Which of 9 crystals of three elements has a band gap of 3.3 eV, within 0.1 eV? Calculations with revTPSS in VASP answer this, one candidate at a time. All structures had first been relaxed with PBEsol, and the present calculations were carried out on these relaxed structures. What is known in advance is the mean atomic mass of each candidate, set out below.

```
candidate          mean atomic mass (u)
AlGa3O6 (R3)                       33.2
TlNi2Se2 (I4/mmm)                  95.9
InAu2Pd (Pmmm)                    153.8
NiPdB2 (Pmn2_1)                    46.7
Si3Ge3N8 (P-6)                     29.6
Zr2TaP3 (I4/mmm)                   76.1
GeSn3O8 (Pmmm)                     46.4
Al3SbAs2 (Imm2)                    58.8
AlIn2As3 (Imm2)                    80.2
```

Earlier results for crystals of three elements show that those with a higher mean atomic mass mostly have a smaller band gap. This guides the choice among the candidates.

We begin with NiPdB2, for which the calculation gives 0.0 eV. As the last result is too low, we move to Si3Ge3N8, whose mean atomic mass is lower at 29.6 u, and obtain 3.3 eV. The search is complete with Si3Ge3N8, whose value of 3.3 eV is close enough to 3.3 eV.